Find the pressure for which the mean nearest-neighbour distance of Zn3GaInO6 (R3m) equals 1.9554 Å, within 0.0030 Å. The calculations use SevenNet-l3i5 and run in SevenNet. The allowed settings are 0, 5, 10 and 15 GPa. We cannot run a calculation at any other setting.

Start with 15 GPa. The calculation returns 1.9459 Å. The value so far is too low. We know that pressure usually brings the atoms closer together. So the next setting is 10 GPa, on the side this points to. It gives 1.9622 Å. The answer is that no available setting works. The target 1.9554 Å lies between the results of the neighbours 10 GPa and 15 GPa, and both are outside the tolerance. The closest is 10 GPa, giving 1.9622 Å. A straight line through the two results reaches the target near 12.1 GPa.